Screening crystals of space group P-42m for a target effective hole mass

Calculations with PBEsol in GPAW 26.7.0, one candidate at a time, are used to find which of 13 crystals of space group P-42m has an effective hole mass of 0.10 mₑ, allowing 0.02 mₑ. Each candidate's band gap has been calculated before, and those values are collected below.

```
candidate    band gap (eV)
TaNbCu6S8              1.7
ZnIn2S4                1.5
Cd4Te2SeS              0.4
MgZnCd2Te4             1.1
SrLiAl2InP4            0.9
Zn4Te2SeS              0.9
Al2GaInSb4             0.3
TaNbCu6Se8             1.4
Cu2HgI4                0.4
TaNbCu6Te8             0.9
Cu8SO3                 0.7
Zn4TeSeS2              1.1
Al2GaBAs4              0.5
```

For crystals of space group P-42m, previous calculations show that those with a larger band gap usually also have a larger effective hole mass, and the search makes use of this trend.

To start with, TaNbCu6S8 is calculated and gives 0.76 mₑ.

Being too high, the result points towards a smaller band gap, so Zn4Te2SeS is tried next. Its band gap is 0.9 eV, and it yields 0.21 mₑ.

A linear estimate places the target at a band gap of around 0.7 eV, so the next candidate is Cu8SO3, whose band gap is 0.7 eV. It gives 0.33 mₑ.

Against expectation, Cu8SO3 takes the value away from the target. The band gap alone cannot decide the matter, and the search goes on. Being too high, the result points towards a smaller band gap, so Cd4Te2SeS is tried next. Its band gap is 0.4 eV, and it yields 0.14 mₑ.

Following a straight line through the last two points leads to a band gap of about 0.3 eV. The best match left is Al2GaInSb4, with 0.3 eV, and the calculation returns 0.09 mₑ.

The result sits close enough to the target to settle the matter, and the search ends with this crystal after five runs.